# Finding the strain along [110] under uniaxial stress that sets the transverse strain of Pd8PI (P-4)

Which strain along [110] under uniaxial stress brings the transverse strain of Pd8PI (P-4) to 0.82 % within 0.08 %? Runs with PBE in VASP 6.6.1 answer this. The available settings are -2, -1, +1 and +2 %. No other settings can be run.

Starting at +2 % yields -0.75 %. The current value is too low, and a crystal that is stretched in one direction usually shrinks across it. We therefore try -1 % and get 0.40 %.

From the last two runs, a straight line hits the target at roughly -2.1 %. At -2 %, the closest setting, the result is 0.82 %. The target is met at -2 %, with 0.82 %, after three runs.